Calculations with SevenNet-l3i5 in SevenNet 0.13.0, carried out for one candidate at a time, are used to find which of 13 crystals of space group P4/mmm that contain ruthenium has a density of 6.8 g/cm³ within 0.2 g/cm³.

The candidates and their previously known mean atomic mass are as follows.

| candidate | mean atomic mass (u) |
|---|---|
| TaRuPb2O6 | 79.24 |
| Al2NiRu | 53.43 |
| Sr2HfRuO6 | 55.08 |
| ScRuBi2O6 | 66.00 |
| Ti2CuRu | 65.09 |
| BaCaRu2O6 | 47.55 |
| Al2RhRu | 64.49 |
| Sc2AlRuO6 | 31.40 |
| CaRuSO2 | 41.04 |
| NbRu | 96.99 |
| CuRu3 | 91.69 |
| Ni3RuSi8 | 41.82 |
| Cr6RhRuN2 | 54.40 |

Among crystals of space group P4/mmm that contain ruthenium, a higher mean atomic mass has in earlier results mostly gone together with a higher density, and the selection follows this relation.

The search begins with CuRu3, whose density comes out as 11.2 g/cm³.

Since the result is too high, BaCaRu2O6 is chosen next for its lower mean atomic mass (47.55 u). Its calculation yields 6.2 g/cm³.

A linear estimate from the last two results puts the target near a mean atomic mass of 52.85 u. The nearest remaining candidate is Al2NiRu, at 53.43 u, which yields 6.8 g/cm³.

This crystal is therefore the one sought, and the search ends.